# Search over pressure for the wanted density of Mo (bcc)

We want the pressure at which the density of Mo (bcc) comes to 10.07 g/cm³, give or take 0.01 g/cm³, and we are finding it with CHGNet 0.3.0 in the chgnet package. Runs are only possible at 0, 1.5, 3 and 6 GPa.

First up is the run at 0 GPa, which gives 10.02 g/cm³. So far the result is too low. Since pressure raises the density, we moved to 3 GPa next, and that gave 10.12 g/cm³. A linear estimate from the last two runs points to about 1.5 GPa. The nearest available setting is 1.5 GPa, and it gives 10.07 g/cm³. This is close enough to the target of 10.07 g/cm³, and we stop after three runs.